Among crystals that contain magnesium: which crystal has the maximum zone-centre phonon frequency without LO shift we need

Here we search 9 crystals that contain magnesium for a maximum zone-centre phonon frequency without LO shift of 315 cm⁻¹. The tolerance is 20 cm⁻¹. We calculate one candidate after the other with PBE in VASP. Earlier calculations give the volume per atom of each candidate. Here they are.

| candidate | structure | volume per atom (Å³) |
|---|---|---|
| Mg3Zn2CdS6 | P3m1 | 22.566 |
| Mg2ZrSiO6 | R3 | 10.233 |
| Mg2BeCd2Te5 | R3m | 32.770 |
| MgHfO3 | R-3 | 11.687 |
| MgO | zinc blende | 12.226 |
| YbMg2BiSb | P3m1 | 29.342 |
| MgSi2 | CdI2 type | 19.422 |
| CsMgBr3 | P6_3/mmc | 35.046 |
| MgZn2Ni | P4/mmm | 14.631 |

We can lean on earlier results for crystals that contain magnesium. In those, crystals with a larger volume per atom mostly had a lower maximum zone-centre phonon frequency without LO shift. The choice follows this trend. First up is MgO, with a maximum zone-centre phonon frequency without LO shift of 484 cm⁻¹. This is too high, so we go to a crystal with a larger volume per atom. That is Mg3Zn2CdS6, with 22.566 Å³. Its result is 394 cm⁻¹. Draw a straight line through the last two results. It reaches the target near a volume per atom of 31.642 Å³. The closest remaining candidate is Mg2BeCd2Te5 (32.770 Å³), and it gives 448 cm⁻¹. The rule of thumb fails for Mg2BeCd2Te5. Its result is further from the target. Other things matter besides the volume per atom. We go on. We are above the target. So we look for a larger volume per atom. CsMgBr3, at 35.046 Å³, gives 309 cm⁻¹. CsMgBr3 gives 309 cm⁻¹. That meets the target of 315 cm⁻¹. It took four runs.